### Search over pressure for a target lattice parameter c in ReB2 (P6_3/mmc)

Task: find the pressure at which the lattice parameter c of ReB2 (P6_3/mmc) reaches 7.400 Å, within 0.004 Å. Calculations use r2SCAN in the unnamed code. The available settings are limited to 0, 4, 8, 12 and 16 GPa, and no runs are possible in between.

The first run, at 4 GPa, gives 7.438 Å. The result so far is too high, and pressure usually shortens the lattice parameters. On that basis the search continues with 8 GPa, which returns 7.418 Å. A straight line through the two latest points meets the target near 11.6 GPa, so 12 GPa is chosen. Result: 7.400 Å. The search ends here, since the result is close enough to the target. Total: three runs.

The table below lists all runs described above, in the order in which they were made.

```
pressure (GPa)  c (Å)
4               7.438
8               7.418
12              7.400
```